Finding the biaxial strain in the (0001) plane that gives SiC (P-6m2) a chosen elastic constant C11

For SiC (P-6m2) I look for the biaxial strain in the (0001) plane at which the elastic constant C11 comes to 520 GPa, within 3 GPa, using rev-vdW-DF2 calculations in Quantum ESPRESSO. Runs are possible at -1.5, -1, -0.5 and 0 %, and at no other settings.

At -1.5 % I obtain 570 GPa. My first run used a setting at one end of the range, and the value came out too high. That leaves settings on one side only, so I try -0.5 % next, which gives 535 GPa. If the value changed linearly, the target would be reached at about -0.07 %. The closest available setting is 0 %. It gives 518 GPa. This is near enough to 520 GPa, and the search is finished.

The table below lists all the runs I have just described, in the order in which I made them.

\begin{tabular}{lr}
\hline
strain (\%) & C11 (GPa) \\
\hline
-1.5 & 570 \\
-0.5 & 535 \\
0 & 518 \\
\hline
\end{tabular}